**Finding the share of Te replaced by S that gives FeTe2 (Pa-3) a chosen volume per atom**

Here the share of Te replaced by S serves as the setting to be tuned. The goal is a volume per atom of 14.3 Å³ for FeTe2 (Pa-3), within 0.4 Å³, as calculated with PBE in GPAW. Each calculation must use one of the settings 0, 12.5, 62.5, 87.5 and 100 %. Settings outside this list are not available.

A first calculation is made at 12.5 %. It yields 19.7 Å³. The result lies above the target. To find the direction, a second run follows at 0 %, giving 20.5 Å³.

The last two runs suggest, by a linear estimate, a setting of about 97 %. The closest available one is 100 %. It gives 13.3 Å³. A linear estimate from the last two results points to about 86 %. The run at 87.5 %, the closest available setting, gives 14.2 Å³. This result lies within the tolerance, so the search ends here.